Aim of these runs: find the biaxial strain in the (0001) plane at which the mean nearest-neighbour distance of ScMn3Fe3Sn6 (P6mm) comes to 2.7494 Å within 0.0006 Å. Method: PBE, program: Quantum ESPRESSO. I can only run the calculations at -0.75, 0, +0.75 and +1.5 %.

First run at +1.5 %: 2.7512 Å.

Stretching a crystal usually moves its atoms apart. With the current value too high, that points me to +0.75 %, and the run there gives 2.7483 Å.

I end the search without a match. 2.7494 Å lies between the results for +0.75 % and +1.5 %, which are neighbours, yet both miss by more than the tolerance. +0.75 % comes nearest with 2.7483 Å. Interpolating linearly between them, I would expect 2.7494 Å at about +1.03 %.